Adjusting pressure to reach a target lattice parameter a in GeSn2C (P-4m2)

At which pressure does the lattice parameter a of GeSn2C (P-4m2) reach 3.87 Å, within 0.01 Å? We answer this with calculations using PET-OMat-S in UPET. Runs can be done at 0, 2, 4 and 6 GPa, and at no other setting.

At 4 GPa, the first run gives 3.90 Å. The next run uses 6 GPa and gives 3.87 Å. This choice follows from two facts: the value so far is too high, and pressure usually shortens the lattice parameters. This is within the tolerance, so the search ends.